Matching a set minimum direct gap within a group of crystals that contain tin

We look among 12 crystals that contain tin for a minimum direct gap of 3.44 eV within 0.20 eV, calculating one candidate after another with GLLB-SC in GPAW 26.7.0. The geometries come from an earlier relaxation with r2SCAN. Candidates with their known mean atomic mass:

```
candidate,structure,mean atomic mass (u)
ZrSi3GeSnN8,R3m,34.21
Si2SnO6,C222,30.10
GeSn2Te2Se,P3m1,107.37
Si2SnN4,P2_1/m,32.99
HfTiSn2S8,C2/m,60.02
ZrSnSe2S2,P-4,72.00
Si4GeSn,Imm2,50.61
Hf2SnPbO6,Amm2,77.89
SnS2,I-42d,60.94
Si2GeSnO8,C2,31.29
Sn4Pb2Se5S,Cm,109.68
ZnSnO3,R-3,46.42
```

For crystals that contain tin, earlier results link a higher mean atomic mass mostly to a smaller minimum direct gap. The next candidate is picked accordingly.

Start with HfTiSn2S8: 0.92 eV.

The result is too low. Si2SnO6, with the lower mean atomic mass of 30.10 u, follows and gives 6.47 eV.

A straight line through the last two results puts the target at a mean atomic mass of about 46.43 u. Nearest among those left is ZnSnO3 (46.42 u), which gives 3.49 eV.

This matches 3.44 eV within the tolerance, so this crystal is the one looked for.